# Lattice parameter a of AlNi (CsCl type) as a function of share of Al replaced by Ge

For AlNi (CsCl type), the share of Al replaced by Ge is varied until the lattice parameter a reaches 2.9727 Å, within 0.0040 Å. Each value comes from PET-OMat-S in UPET 0.3.1. The calculations can be run at 0, 25, 75 and 100 % and at no other settings.

The search begins at 75 %, with a result of 2.9361 Å. The value is too low. With a single point the direction is unclear, so we try 25 %, which gives 2.8931 Å. The direction was wrong. On the other side, at 100 %, the result is 2.9711 Å. This meets the target of 2.9727 Å within tolerance, and the search ends after three runs in total.